At which pressure does the lattice parameter c of SrSnPb2 (P4/mmm) reach 4.8855 Å, within 0.0030 Å? Calculations with r2SCAN in GPAW answer this. Runs are possible only at 0, 0.5, 1 and 1.5 GPa.

At 0 GPa, the first run gives 4.9551 Å. The value so far is too high. We know that pressure usually shortens the lattice parameters. So the next setting is 0.5 GPa. It gives 4.9301 Å.

A straight line through the last two runs reaches the target at about 1.39 GPa. The nearest available setting is 1.5 GPa. It gives 4.8862 Å. This is within the tolerance of the target value. We stop here after three runs.